**Setting the density of La2SO2 (P-3m1) by biaxial strain in the (11-20) plane**

The aim here is to find the biaxial strain in the (11-20) plane at which La2SO2 (P-3m1) has a density of 5.946 g/cm³, give or take 0.020 g/cm³. Each run uses PBEsol in VASP 6.6.1. The available settings are limited to -1.2, 0, +1.2 and +2.4 %.

At 0 %, the first result is 5.916 g/cm³. −1.2 % comes next, because the value is too low and stretching a crystal usually lowers its density. This run gives 5.995 g/cm³. The search ends without a match. The target of 5.946 g/cm³ falls between the results for the neighbouring settings −1.2 % and 0 %, and both miss the tolerance. 0 % comes closest with 5.916 g/cm³. Interpolating linearly puts the target at roughly −0.5 %.